# Finding the biaxial strain in the (001) plane that gives Ca6As2Br3Cl3 (Pmmm) the wanted density

Using GPAW with PBEsol, I searched for the biaxial strain in the (001) plane at which the density of Ca6As2Br3Cl3 (Pmmm) comes to 3.25 g/cm³, within 0.01 g/cm³. Calculations were possible at -4.5, -3, -1.5 and 0 %, and at no other settings.

Run 1 at -4.5 % comes out at 3.43 g/cm³. The value so far is too high. Since stretching a crystal usually lowers its density, the next run goes to -1.5 %, which gives 3.25 g/cm³. So -1.5 % it is, with 3.25 g/cm³, close enough to 3.25 g/cm³. That took two runs.